Which of 8 crystals of three elements has an elastic constant C13 of 243.13 GPa, within 4.00 GPa? The elastic constant C13 is calculated for one candidate at a time, with PBEsol in the unnamed plane-wave code. Earlier calculations provide the volume per atom. The table shows it for each candidate.

```json
[
  {"candidate": "Hf3TiC4", "structure": "P4/mmm", "volume per atom (Å³)": 11.7},
  {"candidate": "ThBiTe", "structure": "P4/nmm", "volume per atom (Å³)": 30.1},
  {"candidate": "Al4CuRh5", "structure": "P4/mmm", "volume per atom (Å³)": 13.0},
  {"candidate": "TiVGe", "structure": "P-62m", "volume per atom (Å³)": 14.8},
  {"candidate": "TiSiO4", "structure": "P-3m1", "volume per atom (Å³)": 20.2},
  {"candidate": "Rb3W2Cl9", "structure": "P6_3/mmc", "volume per atom (Å³)": 26.8},
  {"candidate": "Al3SbAs2", "structure": "I-4m2", "volume per atom (Å³)": 24.8},
  {"candidate": "TaW2N3", "structure": "R32", "volume per atom (Å³)": 10.2}
]
```

Earlier results for crystals of three elements show that a larger volume per atom mostly goes with a lower elastic constant C13. We use this to choose. We begin with Al3SbAs2 and get 48.98 GPa. Too low. Next is TaW2N3, whose volume per atom is smaller (10.2 Å³). The result is 245.15 GPa. The result meets 243.13 GPa. This is the crystal we sought, found after two runs.